Our question: at what biaxial strain in the (001) plane does the band gap of AlAs (zinc blende) reach 1.920 eV, within 0.010 eV? We answer it with HSE06@PBE calculations in GPAW 26.7.0. All structures had already been relaxed with r2SCAN. The calculations here used those structures. The answer must come from the settings we can actually run. Those are -3, -2, -1 and 0 %, and only those.

We start at −1 %. The result is 2.010 eV. The result lies above the target. One run gives no direction, so we test −3 %. That gives 1.834 eV.

Draw a straight line through the last two runs. It reaches the target at about −2.0 %. The nearest available setting is −2 %. It gives 1.923 eV. That is within the tolerance, so the search ends.